The biaxial strain in the (0001) plane at which BN (P6_3/mmc) attains a specified volume per atom

At which biaxial strain in the (0001) plane does the volume per atom of BN (P6_3/mmc) reach 9.183 Å³, within 0.020 Å³? This is determined here through rVV10 calculations in VASP 6.6.1. Only the settings -1, -0.5, 0, +0.5 and +1 % are accessible to the calculations.

The search begins at 0 %, which gives 9.095 Å³. At this stage the result is too low. It is known that stretching a crystal usually gives it more volume. The search therefore moves to +1 %, where the value is 9.292 Å³. On a linear estimate from the last two runs, about +0.45 % is required. The run at +0.5 %, closest to this, gives 9.193 Å³. With this result inside the tolerance, the search stops.